For MgS (rock salt), the isotropic strain is sought that yields a pressure of -4.54 GPa, with a tolerance of 0.20 GPa. Answers are obtained from r2SCAN calculations carried out with the unnamed code. In the present work, only the settings +0.5, +1, +1.5, +2, +2.5 and +3 % were accessible to calculation.

An initial calculation at +2.5 % yields -5.09 GPa. The current value is too low. As compressing the lattice raises the pressure, the appropriate next setting is +1 %, for which the calculation returned -2.24 GPa. A linear estimate from the last two runs gives about +2.21 %. The nearest setting that can be used is +2 %, yielding -4.20 GPa. Although +2 % and +2.5 % are neighbouring settings whose results enclose the target of -4.54 GPa, both remain outside the tolerance. The search therefore ends without a match. The closest result, -4.20 GPa, belongs to +2 %, and interpolation suggests that the target would be reached at about +2.19 %.